## Finding the strain along [1-100] under uniaxial stress that gives CoNiRuSi6 (P3m1) a chosen uniaxial stress

Problem: find the strain along [1-100] under uniaxial stress for which the calculated uniaxial stress of CoNiRuSi6 (P3m1) lies within 0.080 GPa of 0.311 GPa. Method: SevenNet-l3i5, in SevenNet. Only the following settings are available for runs: -2, -1, +1 and +2 %.

Starting at -2 %, we find -1.015 GPa.

At this stage the value is too low. Physics helps with the next step: more stretching needs more tensile stress. We therefore choose +1 %, which gives 0.358 GPa.

Since this is within the tolerance, the search is finished after two runs.

Interpolated between the runs, the value would equal 0.311 GPa at roughly +0.90 %.